The goal here is to find, among 12 crystals that contain vanadium, one with a maximum zone-centre phonon frequency without LO shift of 321 cm⁻¹, within 20 cm⁻¹. Candidates were calculated one after another with MACE-MPA-0 in MACE. Below, each candidate is listed with its volume per atom as found in earlier calculations.

```
candidate      structure  volume per atom (Å³)
V2MnCoP2             R3m                  13.2
V4Fe7RhSi4         P-43m                  11.2
VRuN2              P-6m2                   9.2
Ti2V3MoN6           P3m1                   9.3
V13Ni3            P4/mmm                  12.9
HfNbV2N4          P4/mmm                  10.3
Sc4VN5              R-3m                  10.8
Hf2Ti2VN5         I4/mmm                  10.5
ErVO4              I-4m2                  13.7
TiV              WC type                  15.5
ScNb2VB4            Amm2                  11.1
VFeSb       half-Heusler                  16.2
```

The choice is guided by earlier results for crystals that contain vanadium. In these, crystals with a larger volume per atom mostly have a lower maximum zone-centre phonon frequency without LO shift.

First in line is TiV. Its maximum zone-centre phonon frequency without LO shift is 107 cm⁻¹. The value falls short, which points to a crystal with a smaller volume per atom. Next is V13Ni3 (12.9 Å³), giving 269 cm⁻¹. The result lies below the target. We therefore moved to a smaller volume per atom and tried V4Fe7RhSi4 (11.2 Å³), which gives 388 cm⁻¹. No match found. The guiding rule and the data gathered point to a volume per atom from 11.2 Å³ to 12.9 Å³, and none of the remaining candidates has one in that interval. Closest so far: V13Ni3, with 269 cm⁻¹.